**Controlling the minimum direct gap of Si5GeN8 (I-4) with the biaxial strain in the (110) plane**

The task is to find the biaxial strain in the (110) plane that gives Si5GeN8 (I-4) a minimum direct gap of 4.675 eV within 0.030 eV. Each run is a GFN1-xTB calculation in tblite. Before these calculations, the structures had been relaxed with PBE. The set of possible settings is fixed: 0, +1, +2 and +3 %.

The first run, at 0 %, gives 4.875 eV. The first result, taken at the outermost setting, exceeded the target. The search can only move one way from there, so +2 % followed, giving 4.431 eV. Drawing a straight line through the last two results gives roughly +0.9 %. The next run is at +1 %, the nearest available setting, and gives 4.669 eV. That result is within the tolerance of the target, which ends the search.